## Which biaxial strain in the (001) plane brings ZrHfN2 (P4/mmm) to the wanted volume per atom?

The task is to find the biaxial strain in the (001) plane that brings the volume per atom of ZrHfN2 (P4/mmm) to 12.14 Å³, within 0.03 Å³. Calculations with PBEsol in VASP answer it. At present the workflow accepts just the settings 0, +1, +2 and +3 %.

We begin with a run at +2 %, which gives 11.95 Å³.
The result so far is too low. Since stretching a crystal usually gives it more volume, the search moves to +3 %, which gives 12.14 Å³.
The value is close enough to 12.14 Å³, so no further runs follow.